This search goes through 10 films with (11-20) faces that contain nitrogen, calculating one ionisation energy at a time with PBEsol in the unnamed code, until one comes within 0.020 eV of 4.935 eV.

From earlier calculations, the candidates have the following values of band gap.

| candidate | crystal structure | film | band gap (eV) |
|---|---|---|---|
| GaAlN2(11-20) | R3m | 9.4 Å | 2.04 |
| In3AsPN(11-20) | P3m1 | 4.0 Å | 1.56 |
| B2PN(11-20) | P3m1 | 7.2 Å | 0.94 |
| Sc3InN4(11-20) | R-3m | 8.0 Å | 0.48 |
| ScGa2InN4(11-20) | P3m1 | 8.4 Å | 1.32 |
| In5As3N2(11-20) | R3m | 5.9 Å | 0.34 |
| In3P2N(11-20) | P3m1 | 5.9 Å | 0.58 |
| Al4PN3(11-20) | P3m1 | 6.5 Å | 1.41 |
| MgCN2(11-20) | P6_3/mmc | 6.5 Å | 3.24 |
| GaIn3AsN3(11-20) | P3m1 | 3.6 Å | 1.38 |

Earlier results for films with (11-20) faces that contain nitrogen show that those with a larger band gap mostly have a higher ionisation energy. We use this to guide the choice of the next candidate. A first calculation for MgCN2(11-20) gives 5.480 eV. The value lies above the target. We therefore choose a crystal with a smaller band gap, namely GaAlN2(11-20) (2.04 eV), which gives 5.743 eV. For GaAlN2(11-20), the value moved away from the target, contrary to the rule of thumb. This shows that the band gap does not decide everything, and we continue. Since the result is above the target, we look for a smaller band gap. B2PN(11-20), at 0.94 eV, gives 4.923 eV. With a result this close to 4.935 eV, this crystal is the answer, found after three runs.